Sought is the biaxial strain in the plane normal to [001] that brings the energy above the undeformed crystal of CsSnI3 (cubic perovskite) to 2.3 meV/atom, to within 0.6 meV/atom, as calculated with PBEsol in the unnamed code. At settings other than -3, -2.4, -1.8, -1.2 and −0.6 %, no runs are possible.

A first calculation at −2.4 % yields 8.8 meV/atom. Here the value is too high. It is known that the energy rises as the crystal is deformed further, so −1.2 % is chosen next. The run gives 2.1 meV/atom. Here the result meets the target of 2.3 meV/atom within the tolerance, and the search is finished.